We have 8 crystals that contain beryllium and want one whose Grüneisen parameter is 1.6, give or take 0.1. The Grüneisen parameter is calculated with VASP 6.6.1 at the LDA level, one crystal at a time.

From earlier calculations we already know the bulk modulus of each candidate:

| candidate | structure | bulk modulus (GPa) |
|---|---|---|
| Be5Pd | F-43m | 163.3 |
| Zn3BeSe4 | P-43m | 73.7 |
| BeSe | zinc blende | 83.7 |
| BePd | CsCl type | 206.9 |
| ZnBe3Se4 | P-43m | 80.6 |
| Be5Pt | F-43m | 184.2 |
| Be5Co | F-43m | 164.2 |
| ZnBeSe2 | P-4m2 | 77.6 |

Among crystals that contain beryllium, a higher bulk modulus has mostly gone with a larger Grüneisen parameter in earlier results, and this helps us decide what to try next.

The first candidate is ZnBeSe2. Its Grüneisen parameter comes out as 0.9.

We are below the target, so we go to Be5Co, whose bulk modulus is higher at 164.2 GPa. This gives 1.4.

The last two results define a straight line that reaches the target at a bulk modulus of about 198.8 GPa. BePd, with 206.9 GPa, is the closest of the remaining crystals, and it gives 1.9.

A linear estimate from the last two results suggests a bulk modulus of about 181.3 GPa. Among those left, Be5Pt is nearest at 184.2 GPa. Its result is 1.6.

This lies within the tolerance, so we have found our crystal after four runs.